Search over pressure for a target lattice parameter c of SnSb (P6/mmm)

For SnSb (P6/mmm), the question was at which pressure its lattice parameter c would equal 6.143 Å, within 0.010 Å. It was answered with PET-OMat-S calculations run in UPET. No runs were possible at settings other than 0, 1.5, 3 and 6 GPa.

The starting point was 0 GPa, where the value came out as 6.179 Å.

The value so far was too high. Since pressure usually shortens the lattice parameters, the next run used 3 GPa, which gave 6.087 Å.

A straight line through the last two runs reached the target at about 1.2 GPa. The nearest available setting was 1.5 GPa, which gave 6.136 Å.

That value was close enough to 6.143 Å, and the search stopped there, having taken three runs.